### Finding the share of P replaced by N that gives Ga2AsP (P3m1) the lattice parameter a we want

This example shows how to search for the share of P replaced by N that brings the lattice parameter a of Ga2AsP (P3m1) to 3.652 Å, within 0.020 Å. Each run is an r2SCAN calculation in the unnamed code. We are limited to a fixed set of settings here, namely 0, 33.3, 66.7 and 100 %, so no other values can be chosen.

Our first calculation is at 33.3 %. The result is 3.804 Å. Since the result is too high and one point tells us nothing about the direction, we add a run at 0 %. This gives 3.917 Å. A straight line through the last two runs reaches the target at about 78 %. The nearest setting available is 66.7 %, which gives 3.695 Å. We moved in the right direction, but not by enough. The next run is further on, at 100 %, and gives 3.586 Å. Between the neighbouring settings 66.7 % and 100 %, the result passes the target of 3.652 Å, yet neither lands within the tolerance. The search therefore ends without a match. The nearest result is 3.695 Å, for 66.7 %, and interpolating in a straight line puts the target at about 80 %.

Here, in order, is the full list of runs that we have just worked through.

| share replaced (%) | a (Å) |
|---|---|
| 33.3 | 3.804 |
| 0 | 3.917 |
| 66.7 | 3.695 |
| 100 | 3.586 |